At which biaxial strain in the (100) plane does the minimum direct gap of CsPbBrCl2 (P4/mmm) come to 1.318 eV, within 0.009 eV? I settle this with PBEsol calculations in GPAW. The set of settings I can compute is fixed to -3, -2, -1 and 0 %, and no other setting can be checked.

I begin with a run at 0 % and obtain 1.426 eV.

I began at the extreme setting of the range. That result was above the target, which leaves only the settings on one side. With −1 % I get 1.373 eV.

Drawing a straight line through the last two runs puts the target at roughly −2.0 %. I take −2 %, the nearest available, and get 1.313 eV.

With 1.313 eV at −2 %, the target of 1.318 eV is met. I needed three runs.